# Data for crystals that contain sulfur: locating a given volume per atom

Calculations with revPBE+D3(BJ) in GPAW are used to find, among 12 crystals that contain sulfur, one whose volume per atom is 24.1 Å³ within 0.3 Å³. Candidates are taken one at a time.

The table below gives the known mean atomic mass of each candidate.

```
candidate    structure  mean atomic mass (u)
Al4Se3S           P3m1                    47
Al4SeS3           P3m1                    35
ZnS        zinc blende                    49
KLuS2             R-3m                    70
Zn2TeS           P-4m2                    73
BeHgS2           P-4m2                    68
CsLuS2            R-3m                    93
RbLuS2            R-3m                    81
In2SeS           P-6m2                    85
SnS2         CdI2 type                    61
Al2SeS           P-6m2                    41
BiSBr             Pnma                   107
```

Previous work on crystals that contain sulfur shows that a higher mean atomic mass usually goes with a larger volume per atom. Within crystals that contain sulfur, this serves as a guide when choosing which candidate to calculate. The first calculation, for RbLuS2, yields 25.5 Å³. Too high, so the search moves to a lower mean atomic mass. KLuS2, at 70 u, yields 24.0 Å³. The search ends with KLuS2, whose value of 24.0 Å³ meets the target of 24.1 Å³.